# Setting the minimum direct gap of Al2O3 (R-3c) by thickness of a film with (0001) faces

Target: a minimum direct gap of 3.30 eV for Al2O3 (R-3c), to within 0.08 eV, by varying the thickness of a film with (0001) faces. Calculations were done with RPBE in GPAW 26.7.0. All structures were relaxed with PBEsol before these calculations. Calculations can only be run at the following settings: 4.3, 8.7, 13 and 17.4 Å.

A first calculation at 13 Å yields 4.85 eV. That is too high, and one run does not show which way to go, so we tried 17.4 Å next, which gives 4.87 eV. The result moved away from the target, so the next run is at 8.7 Å, in the opposite direction, giving 4.83 eV. Since the last step did not go far enough, we went on to 4.3 Å. It gives 3.35 eV. Close enough to 3.30 eV, so the search is complete.

Every run mentioned above appears in the table that follows, listed in order of calculation.

```
thickness (Å)  minimum direct gap (eV)
13                                4.85
17.4                              4.87
8.7                               4.83
4.3                               3.35
```